To find which of 11 crystals with the half-Heusler structure reaches a maximum zone-centre phonon frequency without LO shift of 289.55 cm⁻¹ within 8.00 cm⁻¹, the maximum zone-centre phonon frequency without LO shift is calculated for one candidate after another with PBEsol in VASP. Earlier calculations give the bulk modulus of each candidate:

| candidate | bulk modulus (GPa) |
|---|---|
| TiRhSb | 158 |
| PtRhSi | 236 |
| InNiSn | 94 |
| TiCoAs | 181 |
| ZrPdGe | 145 |
| VOsSb | 195 |
| LiGaSi | 64 |
| LuNiSb | 109 |
| BaSrSi | 26 |
| InAuSn | 75 |
| VRuSi | 199 |

For crystals with the half-Heusler structure, previous results link a higher bulk modulus to a higher maximum zone-centre phonon frequency without LO shift in most cases, which informs the next choice.

First calculated: VOsSb, at 212.00 cm⁻¹.

Too low. The next choice is PtRhSi, whose bulk modulus is higher at 236 GPa. It yields 363.94 cm⁻¹.

Joining the last two results by a straight line, the target corresponds to a bulk modulus near 216 GPa. Next is VRuSi, at 199 GPa, giving 291.85 cm⁻¹.

The target value 289.55 cm⁻¹ is met by this crystal, and the search stops.